Among 9 crystals of space group I-4 that contain phosphorus, we seek one whose effective hole mass is 0.28 mₑ, to within 0.02 mₑ. Each candidate is calculated in turn with PBEsol, using Quantum ESPRESSO 7.5. We begin from the values of band gap found in earlier calculations, which are given for each candidate in the table.

```
candidate   band gap (eV)
AlPS4                2.09
AlPSe4               1.05
MgCdGe2P4            1.33
Zn2SiGeP4            1.04
Ga4SbAsP2            0.68
MgZnSiGeP4           1.21
BPS4                 2.19
InB4Sb4P             0.69
AlIn4SbP4            0.77
```

Among crystals of space group I-4 that contain phosphorus, a larger band gap has mostly gone together with a larger effective hole mass in earlier results. We use this tendency to choose among the candidates.

Starting with AlPS4, we obtain 0.88 mₑ. Since the value is too high, the next candidate should have a smaller band gap. We choose AlIn4SbP4 (0.77 eV), which gives 0.15 mₑ. Assuming a straight-line relation between the last two results, we arrive at a band gap of about 1.01 eV. Taking Zn2SiGeP4, at 1.04 eV the nearest remaining, we find 0.27 mₑ. This meets the requirement, and the search is complete after three runs.